**Adjusting the pressure to obtain a given volume per atom in Rh (hcp)**

To find the pressure for which the volume per atom of Rh (hcp) is 13.696 Å³ (within 0.010 Å³), I ran a series of rSCAN calculations in GPAW. Only 0, 1.5, 3, 4.5 and 6 GPa can be used as settings.

A first run at 6 GPa results in 13.629 Å³.
The value so far is too low. Since pressure lowers the volume per atom, I moved to 3 GPa, which gave 13.768 Å³.
A straight line through the last two runs reaches the target at about 4.6 GPa. The nearest available setting is 4.5 GPa, which gives 13.697 Å³.
This falls within the tolerance, which ends the search after three runs.